We look for the biaxial strain in the (0001) plane that brings the band gap of HfSnSe4 (P-3m1) to 0.34 eV, allowing a deviation of 0.01 eV. Each run uses optB88-vdW in CP2K. Only the settings -1, 0, +1 and +2 % are available for the runs, so the answer has to be one of these.

At 0 %, the first calculation gives 0.42 eV. This is too high, and a single run does not show which way to go, so a second run is made at −1 %. It gives 0.44 eV. Since the result moved away from the target, the next setting is +1 %, in the opposite direction. It gives 0.39 eV. The direction was right, the step too short. A run at +2 %, further in the same direction, gives 0.34 eV. The search is therefore complete after four runs, with the result within the tolerance.